### Searching films that contain zinc for a target surface energy

The question is which of 12 films that contain zinc has a surface energy of 0.99 J/m², within 0.02 J/m². We calculate the surface energy for one candidate at a time, with Stillinger-Weber in LAMMPS. We begin from values obtained in earlier calculations. The mean nearest-neighbour distance of each candidate is shown below.

```
candidate	crystal structure	film	mean nearest-neighbour distance (Å)
Zn3SeS2(010)	Imm2	11.6 Å	2.3739
Zn2Cd3Te3S2(11-20)	R3m	8.5 Å	2.5598
Zn2CdSe2S(010)	Cm	8.1 Å	2.4240
ZnHgTeSe(11-20)	P3m1	6.5 Å	2.5505
ZnS(10-10)	wurtzite	16.7 Å	2.3397
Zn4HgS5(11-20)	R3m	7.7 Å	2.3581
HgZnTe2(110)	I-42d	11.1 Å	2.6844
Zn6TeSe3S2(100)	C2	11.9 Å	2.4136
Zn4CdTeSe4(11-20)	R3m	8.2 Å	2.4949
Zn6Te5Se(100)	C2	6.4 Å	2.5698
Zn2CdS3(100)	Cmc2_1	5.9 Å	2.3740
ZnCd2Hg3Te3S3(010)	Cm	19.5 Å	2.5331
```

The choice is guided by earlier results for films that contain zinc. In those, crystals with a larger mean nearest-neighbour distance mostly show a lower surface energy.

1. For Zn4CdTeSe4(11-20), the first candidate, the surface energy is 0.77 J/m².
2. Too low. The next candidate should have a smaller mean nearest-neighbour distance, so we take Zn2CdS3(100), whose mean nearest-neighbour distance is 2.3740 Å. Result: 1.13 J/m².
3. Joining the two latest results by a straight line, we expect the target near a mean nearest-neighbour distance of 2.4210 Å. We take Zn2CdSe2S(010), whose mean nearest-neighbour distance of 2.4240 Å is nearest, and obtain 0.93 J/m².
4. A straight line through the two latest points gives a mean nearest-neighbour distance of about 2.4090 Å. The nearest candidate left is Zn6TeSe3S2(100) (2.4136 Å), which gives 1.00 J/m².

The search is complete: this is the crystal we were after, found after four runs.